**Selecting one of the crystals that contain selenium by its band gap**

Which of 9 crystals that contain selenium has a band gap of 0.287 eV, within 0.050 eV? To answer this, we calculate the band gap of one candidate after another with r2SCAN+D3(BJ) in VASP. All structures entered the calculations in the form obtained from an earlier relaxation with PBE+D3(BJ). For all candidates, the mean atomic mass is known in advance. The values are as follows.

```
candidate	mean atomic mass (u)
Bi4Sb4Te11Se (Pm)	140.3
K4SrSe2F2 (P4/mmm)	48.9
Ga2In2Se3S (P3m1)	79.8
GaAuSeS (P-6m2)	94.4
Sb2TeSeS (Pm)	96.4
Ga3Te2Se (Cm)	90.6
Al2In2Se3S (P3m1)	69.1
Sb2Te2Se (R3m)	115.5
Ga2TeSe2 (R3m)	85.0
```

The choice is guided by a tendency seen in earlier results for crystals that contain selenium: a higher mean atomic mass mostly goes with a smaller band gap. The search starts at Ga3Te2Se, whose calculated band gap is 0.980 eV. Too high a value calls for a higher mean atomic mass. The next candidate is Sb2Te2Se, at 115.5 u, and it yields 0.225 eV. As the result is too low, we proceed to Sb2TeSeS, whose mean atomic mass of 96.4 u is lower. The calculation gives 0.258 eV. This meets the requirement, and the search is complete after three runs.